# Finding the thickness of a film with (100) faces that gives Sr5TeSe4 (I4/m) a chosen electron affinity

The aim is an electron affinity of 1.841 eV for Sr5TeSe4 (I4/m), within 0.020 eV, and the setting to vary is the thickness of a film with (100) faces. Each run is a PBEsol+D3(BJ) calculation in SIESTA 5.4.2. These values rest on structures that had already been relaxed, using HSE06 rather than the present method. My calculations are limited to the following settings: 5, 9.9, 14.9 and 19.9 Å.

The first run, at 19.9 Å, gives 2.017 eV. My first run used a setting at one end of the range, and the value came out too high. That leaves settings on one side only, so I try 9.9 Å next, which gives 1.851 eV. That meets the target 1.841 eV within the tolerance, and I stop.